Band gap of MgCdSn2O6 (R3) as a function of biaxial strain in the (11-20) plane

The task is to determine the biaxial strain in the (11-20) plane at which the band gap of MgCdSn2O6 (R3) reaches 3.104 eV, within 0.010 eV. This is addressed by calculations with HSE06 in VASP. The crystal structures used here had previously been relaxed with PBE. Calculations are available only at the following settings: -2.4, -1.2, 0, +1.2 and +2.4 %.

At 0 %, the initial run gives 3.170 eV. This is above the target. As a single run does not show in which direction to move, a second run is made at +1.2 %. It gives 3.099 eV. This meets the tolerance, and the search is complete after two runs. If interpolated between the runs, exactly 3.104 eV would correspond to approximately +1.12 %.